Among 8 crystals of space group P4/mbm, one with a maximum atomic spin moment of 0.5 μB, within 0.1 μB, was sought. Candidates were calculated one after another with PBE in VASP 6.6.1.

For reference, the candidates' mean nearest-neighbour distances from earlier calculations were as follows.

```
candidate,mean nearest-neighbour distance (Å)
NbRuPb2O6,2.1068
GdB2C2,1.7647
Zr2FeB2,2.2225
Sr2RuSnO6,2.1447
Sr2TiRuO6,2.1020
Zr2InCo2,2.6734
CeB2C2,1.7767
Sr2ZrRuO6,2.1519
```

The search drew on earlier results for crystals of space group P4/mbm, in which a larger mean nearest-neighbour distance mostly coincided with a smaller maximum atomic spin moment. The first calculation, for Sr2ZrRuO6, returned 1.4 μB. Since the value exceeded the target, Zr2FeB2 was chosen for its larger mean nearest-neighbour distance of 2.2225 Å. Its result was 0.5 μB. This was the crystal sought, and the search for 0.5 μB ended after two runs.